Finding a crystal with a given shear modulus among crystals of four elements

We searched 8 crystals of four elements for one with a shear modulus of 23 GPa, within 2 GPa. Each candidate was calculated in turn with MACE-MPA-0+D3(BJ) in MACE 0.3.16. For each candidate, the volume per atom is known from earlier calculations, as shown in the following table.

| candidate | structure | volume per atom (Å³) |
|---|---|---|
| AlCd2AgTe4 | I-42m | 32.6 |
| GeSnSb4Te8 | Cm | 31.0 |
| Ba2BiSbO6 | Fm-3m | 16.1 |
| TiSn2SeS5 | P3m1 | 21.7 |
| SrSc2TiO6 | Imm2 | 12.5 |
| ScNbSi2O8 | I-4m2 | 10.7 |
| KHf2BiO6 | Amm2 | 14.2 |
| HfGe2SnO8 | I-4 | 10.5 |

We guided the choice by a trend seen in earlier results for crystals of four elements. Those with a larger volume per atom mostly show a lower shear modulus. The first calculation, for Ba2BiSbO6, gives 59 GPa. To lower the result, we chose GeSnSb4Te8, whose volume per atom is larger (31.0 Å³). This gives 16 GPa. The value is too low. The next candidate, TiSn2SeS5, has a smaller volume per atom of 21.7 Å³ and gives 23 GPa. This is the crystal that was sought.